**Mean nearest-neighbour distance of Ta4Nb2N3 (Cm) as a function of share of N replaced by C**

The goal is the share of N replaced by C at which Ta4Nb2N3 (Cm) has a mean nearest-neighbour distance of 2.1617 Å, to within 0.0020 Å. Runs use MACE-MPA-0 in MACE. Only the settings 0, 33.3, 66.7 and 100 % are available for runs.

A first run at 33.3 % yields 2.1676 Å. That is too high, and one run does not show which way to go, so a second run is made at 100 %. It gives 2.1859 Å. From a linear estimate the target lies at about 12 %. Running at the nearest setting, 0 %, yields 2.1577 Å. The closest result is 2.1577 Å for 0 %, which is still outside the tolerance. Its neighbour setting gives a result on the other side of 2.1617 Å, so the target lies between 0 % and 33.3 %. A straight line through both results crosses the target at about 13 %.